### Which of the crystals that contain antimony has the desired volume per atom?

The task is to find, among 12 crystals that contain antimony, one whose volume per atom equals 17.604 Å³ to within 0.500 Å³. Candidates are calculated one after another with LDA, using CP2K.

Each candidate's mean atomic mass is known from the outset and appears in the table below.

```
candidate              mean atomic mass (u)
BiSb3Te6 (Cm)                        133.99
Al3Ga2InSb4P2 (C2)                    73.68
InGeSbTe4 (R3m)                      117.09
InB6Sb5P2 (R3m)                       60.74
InAlSb2 (Pmn2_1)                      96.33
PbSb (WC type)                       164.48
Ga3Sb2P5 (R3m)                        60.76
ZrCoSb (half-Heusler)                 90.64
GaB2SbN4 (Amm2)                       33.64
InSb (C2/m)                          118.29
ZnSnSb2 (P-4m2)                      106.90
InSb (Pmmn)                          118.29
```

For crystals that contain antimony, earlier work suggests a general tendency: where the mean atomic mass is higher, the volume per atom is mostly larger as well. The search makes use of this.

The search starts with PbSb, which gives 27.488 Å³. The last result lies above the target, which points to a crystal with a lower mean atomic mass. ZnSnSb2, at 106.90 u, produces 30.070 Å³. Despite its mean atomic mass, ZnSnSb2 leaves the value further from the target than before. The guide is imperfect, and the search goes on from here. Since the value is too high, the next candidate should have a lower mean atomic mass. GaB2SbN4, with 33.64 u, gives 9.686 Å³. The target should lie near a mean atomic mass of 62.10 u, by a straight line through the last two results. Ga3Sb2P5 has 60.76 u, the nearest value left. The calculation gives 21.095 Å³. Linear estimation gives a mean atomic mass of about 52.46 u for the target. Among the candidates left, InB6Sb5P2 lies nearest at 60.74 u, and its result is 17.620 Å³. That matches the target of 17.604 Å³, so this crystal is the one being looked for.